Of 10 films with (110) faces, the aim was to identify one with an electron affinity of 3.143 eV, to within 0.200 eV. The electron affinity was obtained with PBE+D3(BJ) in CP2K, candidate by candidate.

For each candidate, the band gap from earlier calculations is collected in the table below.

| candidate | crystal structure | film | band gap (eV) |
|---|---|---|---|
| In2Si2O7(110) | C2/m | 15.4 Å | 2.12 |
| Hg2TeSe(110) | Pmc2_1 | 7.8 Å | 0.66 |
| CaHF(110) | half-Heusler | 11.5 Å | 4.35 |
| LiGaO2(110) | P4/mmm | 8.5 Å | 0.71 |
| SiC(110) | zinc blende | 7.7 Å, H-capped | 2.25 |
| KF(110) | rock salt | 3.8 Å | 4.79 |
| CuI(110) | zinc blende | 10.6 Å | 1.55 |
| SiO2(110) | rutile | 5.9 Å | 4.03 |
| ZnCdTe2(110) | I-42d | 4.5 Å | 2.30 |
| InAs(110) | zinc blende | 12.9 Å | 0.53 |

In selecting candidates, I relied on the trend found earlier for films with (110) faces: those with a larger band gap mostly showed a smaller electron affinity. For the first candidate, LiGaO2(110), the calculation gave an electron affinity of 5.034 eV. This was too high, so a crystal with a larger band gap was tried next: ZnCdTe2(110), with a band gap of 2.30 eV. It gave 3.076 eV. This crystal therefore matched the target of 3.143 eV, and the search was complete after two runs.